This search uses rev-vdW-DF2 in CP2K 2026.2 to find the pressure at which Pt (fcc) reaches a density of 22.072 g/cm³ within 0.060 g/cm³. The available settings are 0, 4, 8 and 16 GPa. Any answer therefore has to be one of these values.

Our first calculation is at 4 GPa. The result is 21.231 g/cm³.

The result so far is too low. Since pressure raises the density, the next setting should lie on the side that corrects this, so we ran 16 GPa, which gave 22.042 g/cm³. The value is within the tolerance, which completes the search after two runs.